The task is to pick out, from 10 crystals of three elements, a crystal whose refractive index is 2.43 within 0.03. Each candidate is calculated in turn with PBE, using Quantum ESPRESSO. The relaxation of the structures was done separately, with LDA, before these calculations.

Earlier calculations give the minimum direct gap for every candidate, as follows:

```
candidate	structure	minimum direct gap (eV)
SrTiO3	P4mm	2.28
CaZnO2	P3m1	1.80
Zr2SN2	P6_3/mmc	1.64
ScInN2	P3m1	1.58
BaTiO3	P4mm	2.14
Na3ClO	Pm-3m	2.34
HfSiO4	I-4m2	4.25
CaTiO3	P4mm	2.86
KNbO3	P4mm	2.48
PbTiO3	P4mm	1.93
```

Earlier results for crystals of three elements show that those with a larger minimum direct gap mostly have a lower refractive index, so I used that to guide the choice. Starting with ScInN2, the result was 2.59. The value is too high, so the next choice was PbTiO3, whose minimum direct gap is larger at 1.93 eV. It came out at 2.72. With PbTiO3, the result went the wrong way, which shows that the minimum direct gap doesn't decide everything. I continued the search. Since the result is above the target, I moved to a larger minimum direct gap and took KNbO3 (2.48 eV), which gave 2.42. That matches the target of 2.43 within the tolerance, so this is the crystal I was looking for. It took three runs to find it.